# Adjusting the biaxial strain in the (001) plane to set the band gap of Si3Ge3N8 (Pm)

At which biaxial strain in the (001) plane does the band gap of Si3Ge3N8 (Pm) reach 3.81 eV, within 0.02 eV? Calculations with r2SCAN in GPAW answer this. Only a discrete set of settings can be examined here, namely -1.6, -0.8, 0, +0.8 and +1.6 %.

A first calculation at 0 % yields 3.94 eV. Too high, then. To learn which way the value moves, a second run is made at -0.8 %, yielding 4.05 eV. Drawing a straight line through the last two results, we expect the target at about +0.95 %. The closest setting we can use is +0.8 %. It gives 3.81 eV. The result meets the target of 3.81 eV within the tolerance, which ends the search after three runs.

The table below lists every run described above, in the order in which it was made.

| strain (%) | band gap (eV) |
|---|---|
| 0 | 3.94 |
| -0.8 | 4.05 |
| 0.8 | 3.81 |